# Looking through crystals that contain zinc for a set value of effective electron mass

Our target is an effective electron mass of 0.375 mₑ, within 0.010 mₑ, among 16 crystals that contain zinc. The effective electron mass is calculated one crystal at a time with LDA in VASP 6.6.1. For the structures, we relied on a prior relaxation with r2SCAN. For reference, these are the band gaps of the candidates from earlier calculations.

| candidate | band gap (eV) |
|---|---|
| ZnCd2Te2Se (Imm2) | 0.3 |
| ZnCO3 (R-3c) | 3.6 |
| CaMg2ZnCd2O6 (Cm) | 1.2 |
| CaMg2ZnCd2S6 (Cm) | 1.9 |
| Zn2AlAuTe4 (I-42m) | 0.6 |
| Zn3SiGe2C3S3 (P31c) | 1.4 |
| MgZn4O5 (I-4m2) | 1.0 |
| Ba2ZnGe2O7 (P-42_1m) | 3.1 |
| ZnCd2Te3 (Pm) | 0.5 |
| HfZnGa2N4 (I-42m) | 2.2 |
| ZnAlAsS (R3m) | 1.1 |
| HfZnO3 (R-3) | 3.9 |
| ZnCd7Se8 (P3m1) | 0.4 |
| Zn5TeSe3S (Imm2) | 0.9 |
| CaMg2ZnCd2Se6 (Cm) | 1.3 |
| Zn3HgSe2S2 (Cm) | 0.3 |

The choice is guided by earlier results for crystals that contain zinc, in which those with a larger band gap mostly have a larger effective electron mass.

1. Starting with ZnAlAsS, we get 0.152 mₑ.
2. That is too low, so next we take a crystal with a larger band gap: HfZnGa2N4, whose band gap is 2.2 eV. It gives 0.369 mₑ.

Close enough to 0.375 mₑ. This crystal is the one we were after.